**Screening crystals with the zinc-blende structure for a given volume per atom**

Among 12 crystals with the zinc-blende structure, which has a volume per atom of 14.81 Å³, within 0.80 Å³? To find out, we calculated the volume per atom of one candidate at a time with BLYP in VASP 6.6.1. The following table gives the known mean atomic mass of each candidate.

```
candidate,mean atomic mass (u)
SiC,20.0
InP,72.9
CdS,72.2
GaSb,95.7
ZnSe,72.2
MnO,35.5
GaGe,71.2
CdSe,95.7
GaF,44.4
AlN,20.5
BeS,20.5
AuW,190.4
```

Among crystals with the zinc-blende structure, a higher mean atomic mass mostly goes with a larger volume per atom, according to earlier results. This guides which candidate to try next.

Starting with InP, we obtain a volume per atom of 28.00 Å³. The value lies above the target. A crystal with a lower mean atomic mass is therefore next: SiC, whose mean atomic mass is 20.0 u. It gives 10.76 Å³. From the last two results, a straight line suggests a mean atomic mass of about 32.4 u. The nearest candidate still available is MnO, with 35.5 u, and its result is 14.34 Å³. This crystal is the one we were looking for, and the search ends here.